Using the strain along [010] under uniaxial stress to reach a given band gap for BiSBr (Pnma)

We look for the strain along [010] under uniaxial stress that brings the band gap of BiSBr (Pnma) to 1.58 eV, with a tolerance of 0.01 eV, using LDA calculations in CP2K. The runs are restricted to 0, +0.75, +1.5 and +2.25 %, and no other settings can be used.

A first run at 0 % yields 1.69 eV. At the extreme setting the value is too high. With no setting further out to try, the search has to continue on the opposite side, and +0.75 % is the next candidate. Its result is 1.66 eV.

From a straight line through the two most recent points, the target lies near +2.75 %. At +2.25 %, the nearest available setting, the result is 1.59 eV. That is within the tolerance, so the search finishes after three runs.